Runs with PBEsol in VASP 6.6.1 are to find the share of Sb replaced by P at which the mean nearest-neighbour distance of GaSb (zinc blende) is 2.65 Å, within 0.01 Å. Settings other than 0, 25, 50, 75 and 100 % cannot be run.

Start at 75 %, giving 2.41 Å. The value is below target. One run does not show which way to go, so 100 % is tried next, giving 2.35 Å.

Away from the target. Switching to the other side, 50 % gives 2.46 Å. Not yet there, so further on to 0 %: 2.65 Å. The target of 2.65 Å is met within tolerance, so the search stops here.